Which of the crystals that contain lanthanum comes closest to a target Young's modulus

To find a crystal among 14 crystals that contain lanthanum with a Young's modulus of 92.0 GPa (within 4.0 GPa), I calculated candidates one at a time using MACE-MPA-0 in MACE. The table below lists the formation energy of each candidate, as known from earlier calculations.

| candidate | formation energy (eV/atom) |
|---|---|
| LaCu3S3 (R-3) | -0.89 |
| LaSi2Ge2 (P-3m1) | -0.23 |
| LaLuScAlO6 (R3) | -3.44 |
| La8Se3S5O4 (P1) | -2.70 |
| LaTa2AlO8 (C2) | -3.12 |
| LaGeNO2 (Pmma) | -1.88 |
| LaTiAl2O6 (P-3m1) | -3.02 |
| La4As3N (Pm-3m) | -1.28 |
| La2AlPt4Si2Ge (P4mm) | -1.09 |
| La2AlGa3Ni2 (Cmmm) | -0.64 |
| La2Fe3Ru3Si4 (P2/m) | -0.55 |
| La2GaNi8Cu (P-6m2) | -0.34 |
| La4ZrHf2O12 (R-3) | -3.65 |
| KLaZr2O6 (Pmm2) | -3.31 |

To pick the next candidate, it helps that earlier results for crystals that contain lanthanum show the Young's modulus mostly falling as the formation energy rises: a higher formation energy tends to mean a lower Young's modulus.

I began with LaSi2Ge2 and got a Young's modulus of 41.8 GPa. The value falls short, so the choice falls on La2AlPt4Si2Ge, which has a lower formation energy of -1.09 eV/atom. It gives 91.2 GPa. With that, the search is over, since this crystal meets the target within tolerance.